Calculations with PBEsol in VASP are used to find which of 10 crystals of space group I4/mmm has an elastic constant C11 of 90 GPa. Candidates are taken one by one, and a deviation of up to 20 GPa is accepted.

Previous calculations provide the volume per atom for all candidates:

| candidate | volume per atom (Å³) |
|---|---|
| TaMo2 | 16.03 |
| LaIr2Si2 | 17.24 |
| Pt3Re | 14.73 |
| K2CdH4 | 15.97 |
| K5Sr2Bi3 | 42.80 |
| BaRu2As2 | 20.71 |
| ZrTi2C3 | 10.95 |
| Hf2TiC3 | 11.53 |
| Zr2VN3 | 10.97 |
| Mg6ZnO7 | 9.39 |

Earlier results for crystals of space group I4/mmm show that those with a larger volume per atom mostly have a lower elastic constant C11. This guides the choice of the next candidate.

For a start, LaIr2Si2 is taken. Its elastic constant C11 is 315 GPa. The value lies above the target, so the next candidate needs a larger volume per atom. BaRu2As2, with 20.71 Å³, gives 181 GPa. Too high. The search moves to a larger volume per atom and takes K5Sr2Bi3 (42.80 Å³). Its result is 29 GPa. The search ends without a match. Based on the results so far and the rule that guided the search, the wanted crystal should have a volume per atom between 20.71 Å³ and 42.80 Å³. None of the untried candidates falls in that range. The closest result was that of K5Sr2Bi3, at 29 GPa.